The ionisation energy of films with (110) faces and the search for a target value

Task: find which of 12 films with (110) faces has an ionisation energy of 5.243 eV within 0.100 eV, calculating the ionisation energy with HSE06@PBE in GPAW for one candidate at a time. All structures had been relaxed with PBEsol first. The table lists the band gap of every candidate, as known from earlier calculations.

```
candidate      crystal structure                     film  band gap (eV)
Al3P2N(110)                    –   12 Å, N at the surface          1.318
SiSn(110)            zinc blende         12.7 Å, H-capped          1.511
GaInP2(110)                I-42d                    4.0 Å          2.497
Cd2As2O7(110)               C2/m                   16.4 Å          3.518
HgTe(110)                      –  12 Å, Te at the surface          0.984
SnS2(110)                  I-42d                    6.1 Å          1.994
AgGaS2(110)                I-42d                   10.0 Å          2.802
AlAgSe2(110)               I-42d                    6.3 Å          2.129
ZrSnS4(110)                 Imma                   10.3 Å          1.990
HfSiO4(110)             I4_1/amd                    4.7 Å          5.787
MgCdSe2(110)              Pmn2_1                    7.6 Å          1.870
SiC(110)             zinc blende         20.0 Å, H-capped          2.457
```

Guide: for films with (110) faces, earlier results show a higher ionisation energy mostly where the band gap is larger.

For GaInP2(110), tried first, the ionisation energy comes out at 5.920 eV. To come down, the search turns to a smaller band gap: MgCdSe2(110) (band gap 1.870 eV) yields 6.132 eV. The result for MgCdSe2(110) moved away from the target, against the rule of thumb, so band gap is not all that counts. The search continues. To come down, the search turns to a smaller band gap: HgTe(110) (band gap 0.984 eV) yields 5.170 eV. This crystal is therefore the answer, found after three runs.